# The elastic constant C44 of crystals that contain lithium and the search for a given value

Among 8 crystals that contain lithium, I looked for one with an elastic constant C44 of 11.3 GPa, within 2.0 GPa, calculating the elastic constant C44 with PET-OMat-S in UPET for one candidate at a time.

Earlier calculations provide the volume per atom for all of the candidates, which I list here.

```json
[
  {"candidate": "SrLi2Si2", "structure": "I4/mmm", "volume per atom (Å³)": 21.4},
  {"candidate": "SrLiGaP2", "structure": "I-4m2", "volume per atom (Å³)": 20.0},
  {"candidate": "Li4WO4", "structure": "I4/m", "volume per atom (Å³)": 10.7},
  {"candidate": "Li2ScTiRh4", "structure": "R-3m", "volume per atom (Å³)": 14.2},
  {"candidate": "LiCo3C", "structure": "Pm-3m", "volume per atom (Å³)": 10.3},
  {"candidate": "Li2Pb", "structure": "cubic Laves", "volume per atom (Å³)": 21.3},
  {"candidate": "Li4CuAuSb2", "structure": "R3m", "volume per atom (Å³)": 17.0},
  {"candidate": "LiSnBO4", "structure": "I-4", "volume per atom (Å³)": 11.5}
]
```

To choose the next candidate, I relied on earlier results for crystals that contain lithium: those with a larger volume per atom mostly show a lower elastic constant C44.

Starting with Li4CuAuSb2, I obtained an elastic constant C44 of 18.4 GPa. To bring the value down, the next crystal needed a larger volume per atom. I took Li2Pb, with 21.3 Å³, and the result was 10.3 GPa. The search can stop here, as this crystal matches the target value, 11.3 GPa.